### Search among crystals of three elements for a target minimum direct gap

Which of 12 crystals of three elements has a minimum direct gap of 2.29 eV, within 0.20 eV? To answer this, HSE03 calculations in VASP were run for one candidate at a time. The calculations used structures relaxed beforehand with r2SCAN.

The candidates and their known mean atomic masses are listed below.

| candidate | mean atomic mass (u) |
|---|---|
| Sr2HfO4 (I4/mmm) | 59.7 |
| NaSbO3 (Cmcm) | 38.5 |
| GaInS3 (P6_3/mmc) | 56.1 |
| AlH2F (P4/mmm) | 12.0 |
| ZrSnS4 (Imma) | 56.4 |
| K2SnI6 (P4/mnc) | 106.5 |
| Cs2PdI6 (I4/mmm) | 126.0 |
| WPb3O6 (Fm-3m) | 90.1 |
| GaIn2Sb3 (Imm2) | 110.8 |
| NaSbO3 (cubic perovskite) | 38.5 |
| Ga3SbAs2 (P3m1) | 80.1 |
| LiAgCl2 (R-3m) | 46.4 |

Earlier results for crystals of three elements showed that those with a higher mean atomic mass mostly had a smaller minimum direct gap. This trend guided the choice of candidates.

The first calculation, for GaIn2Sb3, returned 0.24 eV.

Too low. A lower mean atomic mass was sought, and Ga3SbAs2, at 80.1 u, gave 0.17 eV.

With Ga3SbAs2 the result moved away from the target, contrary to the rule of thumb. More than the mean atomic mass was involved, so the search went on. Since the value fell short of the target, NaSbO3 (Cmcm) was chosen for its lower mean atomic mass of 38.5 u. Its result was 2.27 eV.

The search ended with NaSbO3 (Cmcm), which gave 2.27 eV and met the target.